In this exercise we ask at which biaxial strain in the (001) plane the mean nearest-neighbour distance of ZnSe (zinc blende) reaches 2.497 Å, within 0.001 Å. We answer it with PBE calculations in Quantum ESPRESSO. Only the settings 0, +0.8, +1.6 and +2.4 % are open to us, so we work with these.

We start at 0 %. The result is 2.482 Å. The value so far is too low. Since stretching a crystal usually moves its atoms apart, the next setting should be +1.6 %. It gives 2.494 Å. The direction was right, so we continue further, to +2.4 %. The result is 2.498 Å. We are within the tolerance now, and the search stops. Interpolated between the calculated points, the exact value of 2.497 Å falls near +2.200 %.